## Tuning the minimum direct gap of Al2B3As5 (C2) by thickness of a film with (100) faces

I searched for the thickness of a film with (100) faces that gave Al2B3As5 (C2) a minimum direct gap of 1.10 eV within 0.01 eV, calculating each setting with r2SCAN in VASP. I was limited to runs at 4.1, 8.2, 12.4 and 16.5 Å, so no intermediate settings were tried.

The starting point was 8.2 Å, and the run there gave 0.89 eV.

The value was below the target, but a single run gave no direction, so I tried 12.4 Å as well. That gave 1.08 eV.

Right direction, not far enough. The next run, further along at 16.5 Å, gave 1.10 eV.

That was within the tolerance of the target, so the search stopped there.

Below is the full list of runs, in the same order as they were made.

\begin{tabular}{lr}
\hline
thickness (Å) & minimum direct gap (eV) \\
\hline
8.2 & 0.89 \\
12.4 & 1.08 \\
16.5 & 1.10 \\
\hline
\end{tabular}